It is to be determined at which biaxial strain in the (100) plane the band gap of Ba2ZnHgO4 (P2) is 1.51 eV, with a tolerance of 0.01 eV. PBE calculations in VASP 6.6.1 are used for this. Calculations can be carried out only at the following settings: 0, +1.5, +3 and +4.5 %.

A first run was made at 0 %, giving 1.64 eV. As the value from the first run, made at the edge of the available settings, was too high, only settings on one side are left to be considered. The run with +3 % gives 1.52 eV. This agrees with the target of 1.51 eV within the tolerance. The search is therefore completed, after two runs.